The mean nearest-neighbour distance of In2AsP (P-4m2) versus the strain along [100] under uniaxial stress, and where it meets the target

The question is at which strain along [100] under uniaxial stress the mean nearest-neighbour distance of In2AsP (P-4m2) reaches 2.5904 Å, within 0.0006 Å. I answered it with calculations using PBE+D3(BJ) in VASP. Keep in mind that calculations could only be done for 0, +1, +2 and +3 %.

A first run at 0 % yields 2.5840 Å.

Here the physics helps: stretching a crystal usually moves its atoms apart. With the current value too low, the search moves to +1 %, giving 2.5865 Å.

A straight line through the last two runs reaches the target at about +2.6 %. The nearest available setting is +3 %, which gives 2.5920 Å.

Drawing a straight line through the last two points puts the target near +2.4 %. At +2 %, the closest setting available, the result is 2.5892 Å.

Since +2 % and +3 % are adjacent settings and their results straddle 2.5904 Å without either landing within tolerance, there is nothing more to try. The nearest is +2 %, giving 2.5892 Å. Drawing a straight line between the two gives about +2.4 %.